The search covers 13 crystals of four elements. The goal is a band gap of 3.4 eV within 0.1 eV, calculated for each candidate in turn with PBEsol in CP2K 2026.2. The crystal structures were relaxed with r2SCAN before these calculations. The table gives the mean atomic mass, already known, for every candidate.

| candidate | structure | mean atomic mass (u) |
|---|---|---|
| ZrHfGe2O6 | P4/mmm | 51.1 |
| HfTi2NiSi4 | Pm | 55.7 |
| Al4CoNi2Pt | P4/mmm | 59.9 |
| TiTaCN | P4/mmm | 63.7 |
| LaYMgO4 | I4mm | 45.2 |
| CsHgAs3O6 | R3 | 59.5 |
| SiGeSn2O8 | Imm2 | 38.8 |
| Na5H7Se4O18 | P-1 | 21.3 |
| ZnCd6Te6Se | Cm | 113.2 |
| NaHf2BiO6 | P4/mmm | 68.5 |
| HfTi4NbN6 | P3m1 | 45.6 |
| Y4AsPSe3 | P-6m2 | 77.6 |
| Lu4AsPSe3 | P-6m2 | 115.9 |

The choice follows a trend from earlier results for crystals of four elements. Where the mean atomic mass is higher, the band gap is mostly smaller.

1. The first candidate is HfTi2NiSi4, and its band gap comes out as 0.0 eV.
2. The value is too low. Next is Na5H7Se4O18, whose mean atomic mass of 21.3 u is lower, and the result is 3.4 eV.

The value is close enough to 3.4 eV, so this crystal is the answer.